# The thickness of a film with (110) faces required for a given electron affinity of KCl (CsCl type)

Calculations with HSE06@PBE in GPAW are used to find the thickness of a film with (110) faces at which the electron affinity of KCl (CsCl type) comes to 1.095 eV, allowing a deviation of 0.004 eV. Before these calculations, the structures were relaxed with a different method, PBE. It should be understood that results can be obtained solely at 8.1, 10.9, 13.6 and 16.3 Å.

Starting at 8.1 Å, one obtains 1.178 eV. The first run used a setting at one end of the available range, and its result was too high. Only settings on one side therefore remain, and the next run uses 13.6 Å, which gives 1.115 eV.

Although the change moved toward the target, it fell short, so the search proceeds further, to 16.3 Å. The result there is 1.097 eV. It agrees with the target of 1.095 eV within the tolerance, which concludes the search.